For ZrHf2TiO8 (P-4m2), the lattice parameter c depends on the pressure. Runs with PET-MAD-S 1.6 in UPET 0.3.1 find the pressure that gives 10.3877 Å, within 0.0080 Å. Calculations can be done at 0, 1.5, 3 and 6 GPa and at no other setting.

Run 1 is at 0 GPa. It gives 10.4358 Å.

The value so far is too high. Since pressure usually shortens the lattice parameters, the next setting is 3 GPa. It gives 10.3494 Å.

A straight line through the last two runs reaches the target at about 1.7 GPa. The nearest available setting is 1.5 GPa. It gives 10.3913 Å.

The setting 1.5 GPa gives 10.3913 Å, which meets the target. The search used three runs.